The target is an ionisation energy of 5.17 eV ± 0.10 eV. Among 16 films with (010) faces, candidates are calculated one by one using PBE (CP2K).

Previously calculated mean nearest-neighbour distances for all candidates are as follows.

```
candidate       crystal structure                     film  mean nearest-neighbour distance (Å)
GeSnO4(010)                P2_1/c                    9.3 Å                                 1.92
Sr2Cl3F(010)                    –   13 Å, F at the surface                                 2.73
HfSnO4(010)                     –   10 Å, O at the surface                                 2.02
CaTi2O5(010)                 Pmmn                    5.9 Å                                 1.89
BaSrSn2S4(010)                  –  12 Å, Sr at the surface                                 2.72
Nb2O5(010)                   Pmmn                   12.9 Å                                 1.87
SnS(010)                     Pnma                    6.0 Å                                 2.52
PbCO3(010)                   Pnma                   10.5 Å                                 1.55
TaNO(010)                  P2_1/c                    5.1 Å                                 1.91
Ta2O5(010)                   Pmmn                   13.0 Å                                 1.90
GaInSbAs(010)                Pmm2                   11.0 Å                                 2.64
TiO2(010)                    Pbcn                   11.2 Å                                 1.85
HfO2(010)                  Pca2_1                   15.2 Å                                 2.05
ZnSnAsP(010)                   Cc                    4.1 Å                                 2.43
BaSnS2(010)                     –  12 Å, Ba at the surface                                 2.73
ScAlGaN3(010)                Imm2                    6.6 Å                                 2.09
```

Among films with (010) faces, previous calculations indicate that those with a larger mean nearest-neighbour distance mostly have a lower ionisation energy, which is used to select the next candidate.

The first candidate, TiO2(010), gives an ionisation energy of 7.18 eV. This is above the target, so the next candidate has a larger mean nearest-neighbour distance: SnS(010), with a mean nearest-neighbour distance of 2.52 Å. It gives 5.17 eV. The crystal therefore matches the target of 5.17 eV within tolerance, after two runs.